The target was a volume per atom of 14.20 Å³ for Ca2FeClO3 (P4/nmm), within 0.02 Å³, reached by varying the biaxial strain in the (001) plane. The calculations used r2SCAN in VASP. Runs were possible only at -2, -1, 0, +1 and +2 %.

The first run, at 0 %, gave 14.41 Å³. The value so far was too high. Since stretching a crystal usually gives it more volume, the next run used -2 %, which gave 14.21 Å³. The result fell inside the tolerance, so no further runs were made. The search took two runs.